# Search over biaxial strain in the (0001) plane for a wanted volume per atom of Al2AsP (R-3m)

This workflow looks for the biaxial strain in the (0001) plane that brings the volume per atom of Al2AsP (R-3m) to 17.039 Å³, allowing a deviation of 0.030 Å³, and answers the question with MACE-MPA-0 calculations in MACE 0.3.16. The available settings are -1, 0, +1 and +2 %, and runs at any other setting are not possible.

The first run, at 0 %, gives 17.206 Å³. The value obtained so far is too high. Because stretching a crystal usually gives it more volume, the search moves to −1 %, which gives 17.032 Å³. With this, the target of 17.039 Å³ is met within the tolerance, and no further runs are needed. Interpolation between the runs gives about −0.96 % as the setting for exactly 17.039 Å³.